Among 14 crystals of space group C2, we look for one whose band gap is 3.89 eV, to within 0.20 eV. Each candidate is calculated separately with r2SCAN, using VASP 6.6.1. The crystal structures were not relaxed with the same method. That step had already been done with PBEsol. The table below lists the mean atomic mass of each candidate, which is already known.

| candidate | mean atomic mass (u) |
|---|---|
| TiVSi2Ge2 | 50.04 |
| KLiTaNbO6 | 41.59 |
| Ta2Si3Ge | 86.46 |
| Zr2SnO6 | 44.13 |
| AuSbP2O7 | 44.79 |
| Hf2SiGeO8 | 48.81 |
| TiSi3O8 | 21.68 |
| Te2Se | 111.39 |
| SiSnSe4 | 77.11 |
| ZnCrSi | 48.49 |
| HfSiGeSnO8 | 43.83 |
| Zr3Hf3O2 | 105.14 |
| TiSn3Se2S6 | 62.86 |
| Sn9Pb | 127.56 |

Among crystals of space group C2, a higher mean atomic mass has mostly gone together with a smaller band gap in earlier results. This helps us decide which candidate to try next. For TiSi3O8, the first crystal we calculate, the band gap is 4.90 eV. We are above the target, and a crystal with a higher mean atomic mass comes next: KLiTaNbO6, at 41.59 u. Its result is 4.28 eV. A linear estimate gives a mean atomic mass of about 54.11 u. Among the remaining candidates, TiVSi2Ge2 comes closest at 50.04 u. It gives 0.00 eV. From a linear estimate based on the last two runs, the target should lie at a mean atomic mass near 42.36 u. The closest candidate left is HfSiGeSnO8, with 43.83 u. Its result is 3.98 eV. With this, the target of 3.89 eV is met, and the search among the crystals ends.